# Tuning the ionisation energy of LiAlO2 (P4_12_12) by thickness of a film with (001) faces

Task: find the thickness of a film with (001) faces at which the ionisation energy of LiAlO2 (P4_12_12) reaches 6.323 eV, within 0.002 eV. Calculations with revTPSS in VASP answer this. The crystal structures were relaxed beforehand with PBEsol. At 4.7, 7.8, 11 and 14.1 Å a run is possible, and at no other setting.

At 4.7 Å, the first result is 6.064 eV. Run one took an extreme setting and fell short. Settings on one side are all that is left. Trying 11 Å gives 6.316 eV. Right direction, too short a step. Moving on to 14.1 Å gives 6.322 eV. That meets the target: 14.1 Å, with 6.322 eV, after three runs.

For reference, the runs in the order they were carried out:

| thickness (Å) | ionisation energy (eV) |
|---|---|
| 4.7 | 6.064 |
| 11 | 6.316 |
| 14.1 | 6.322 |